**Locating, among crystals that contain hafnium, a crystal of given formation energy**

Among 11 crystals that contain hafnium, I looked for one with a formation energy of -1.313 eV/atom within 0.100 eV/atom, calculating the formation energy with PBE in VASP for one candidate at a time. The following table gives the previously calculated volume per atom for each candidate.

| candidate | volume per atom (Å³) |
|---|---|
| ZrHfNb2N4 (Pmmm) | 11.34 |
| HfSi2N4 (I-42d) | 10.58 |
| Y2Zr3Hf2Ti (Fmm2) | 24.19 |
| Hf10FeSb5 (I422) | 21.02 |
| BaCaHfTiO6 (F-43m) | 13.35 |
| HfSnSe4 (R-3m) | 25.20 |
| Hf5NbN6 (P-3m1) | 11.52 |
| Tb2Hf2Co4Ge7 (I4/mmm) | 16.06 |
| HfNiAs (Pnma) | 15.20 |
| Y2Hf2InN5 (R-3m) | 14.45 |
| ZrHf2TiO8 (P2/m) | 12.28 |

Among crystals that contain hafnium, a larger volume per atom has in earlier calculations mostly gone together with a higher formation energy, and I relied on this to choose the next candidate. The search opened with Y2Zr3Hf2Ti, which yielded 0.110 eV/atom. This is too high, so I turned to a crystal with a smaller volume per atom: HfNiAs, whose volume per atom is 15.20 Å³. It gave -0.793 eV/atom. That is too high. Moving to a smaller volume per atom, I calculated ZrHf2TiO8, whose volume per atom is 12.28 Å³, and found -3.364 eV/atom. A linear estimate from the last two results places the target near a volume per atom of 14.61 Å³. The nearest remaining candidate is Y2Hf2InN5, with 14.45 Å³, which gave -1.391 eV/atom. This crystal is therefore the one I was looking for.